Here 10 crystals that contain lithium are checked one at a time for a Young's modulus of 72.48 GPa, to within 4.00 GPa, using MACE-MPA-0 in MACE 0.3.16. Earlier calculations give the volume per atom for each candidate:

```
candidate,structure,volume per atom (Å³)
NaLi3Cu4O4,Imm2,13.1
Li2BiAsO6,R3,11.4
RbLi6BiO6,R-3m,11.5
LiPbIO,C2/m,27.0
LiGaPb2O6,P-31m,12.4
Li2TlCuO2,I4mm,12.8
Li2Al2SeS3,C2,21.0
LiGa2Ag,P2/m,16.5
LiCdH2,P4/mmm,12.2
LiAl2FeNi2,Pm,11.9
```

Earlier results for crystals that contain lithium show that those with a larger volume per atom mostly have a lower Young's modulus. We use this to choose the next candidate. We start with LiAl2FeNi2 and get 130.03 GPa. That is above the target. A crystal with a larger volume per atom should help, so LiGa2Ag (16.5 Å³) is next, giving 45.96 GPa. The last result sits below the target. Next comes NaLi3Cu4O4, with its smaller volume per atom of 13.1 Å³, and it gives 71.74 GPa. This crystal meets the target, and we stop.